Goal: the biaxial strain in the (001) plane at which the maximum atomic spin moment of MnFe2Pd5Pt2 (P4mm) reaches 3.738 μB, within 0.004 μB. Calculations with LDA in SIESTA answer this. The crystal structures were relaxed beforehand with PBEsol. The available settings are limited to -2.4, -1.6, -0.8 and 0 %.

The first run, at 0 %, gives 3.767 μB.

Since the first run, at an extreme setting, came out too high, settings on only one side are left. Next: −0.8 %, giving 3.739 μB. The target, 3.738 μB, is met within tolerance. Search complete.